Among 11 crystals that contain lanthanum, a crystal with a degree of spin polarisation near the Fermi level of 27 %, within 3 %, is sought. Calculations with PBE in CP2K are carried out for one candidate after another. Relaxation of the crystal structures had been carried out with PBEsol in advance.

Known values of the mean atomic mass for the candidates are given in the following table.

| candidate | mean atomic mass (u) |
|---|---|
| La2TiGaO6 (P4/mmm) | 49 |
| La2GaRuO6 (I4/m) | 54 |
| La2VZnO6 (P4/mmm) | 49 |
| LaScNiO4 (I4mm) | 44 |
| La2ScRuO6 (I4/m) | 52 |
| LaCrSbO (P4/nmm) | 82 |
| La2NiO4 (I4/mmm) | 57 |
| LaCrPO (P4/nmm) | 59 |
| LaFe2PbO6 (R32) | 55 |
| LaCrBiO (P4/nmm) | 104 |
| LaCrAsO (P4/nmm) | 70 |

In the earlier results for crystals that contain lanthanum, the degree of spin polarisation near the Fermi level was mostly lower for crystals whose mean atomic mass is higher. This trend guided the order in which candidates were examined.

The calculation for the first candidate, La2VZnO6, yields 78 %. The last value lies above the target. Moving to a higher mean atomic mass, LaCrSbO (82 u) is calculated, and 27 % is obtained. The target 27 % is thereby met, so this crystal was taken as the one looked for.